For Mg2GeSnN4 (Pc), the task is to locate the biaxial strain in the (100) plane that gives a minimum direct gap of 1.71 eV, with a tolerance of 0.01 eV. The runs are done with PBE in GPAW 26.7.0. It is worth keeping in mind that the runs are limited to a fixed set of settings, namely -0.75, 0, +0.75 and +1.5 %.

The search begins at +0.75 %, where the value is 1.63 eV. That is too low, and a single run does not show which way to move, so a second run follows at 0 %. It gives 1.72 eV. Since this lies within the tolerance, no further runs are needed. In total the search took two runs.